Tuning the minimum direct gap of CdCN2 (I-42d) by thickness of a film with (110) faces

The question is at which thickness of a film with (110) faces the minimum direct gap of CdCN2 (I-42d) reaches 3.11 eV, within 0.03 eV. Calculations with LDA in VASP answer it. The structures used here come from an earlier relaxation with PBEsol. Runs are available only at 3.4, 6.9, 10.3 and 13.8 Å.

Starting at 10.3 Å, the calculation gives 2.60 eV. This is below the target. A second run at 6.9 Å is needed to see the trend. It gives 2.90 eV. The last step went the right way but not far enough. The next run is at 3.4 Å. It gives 3.10 eV. The target of 3.11 eV is reached within the tolerance. The search ends here after three runs.